Which biaxial strain in the (001) plane yields a strain normal to the plane of 1.307 % (within 0.300 %) for InCuSe2 (P-4m2)? We answer with PET-OMat-S calculations in UPET. Runs are possible at -2, -1, +1 and +2 %, and at no other setting.

We begin with +1 %. The result is -1.303 %. The current result is too low. We use the fact that a crystal that is stretched in a plane usually gets thinner across it and choose -2 % as the next setting. This run gives 2.583 %. A straight line through the last two runs reaches the target at about -1.0 %. The nearest available setting, -1 %, gives 1.294 %. With this run the target 1.307 % is met within the tolerance. The search is complete after three runs.